At which biaxial strain in the (111) plane does the mean nearest-neighbour distance of CdSe (zinc blende) reach 2.6431 Å, within 0.0004 Å? Calculations with PBEsol in VASP 6.6.1 answer this. Each run must use one of the following settings: 0, +0.8, +1.6 and +2.4 %.

Starting at 0 %, the result is 2.6371 Å. With the value too low, the search moves toward +0.8 % because stretching a crystal usually moves its atoms apart. That run gives 2.6406 Å. The linear estimate from the last two runs is about +1.37 %. The next run uses the nearest available setting, +1.6 %, and gives 2.6433 Å. That is close enough to 2.6431 Å, and no further runs are made.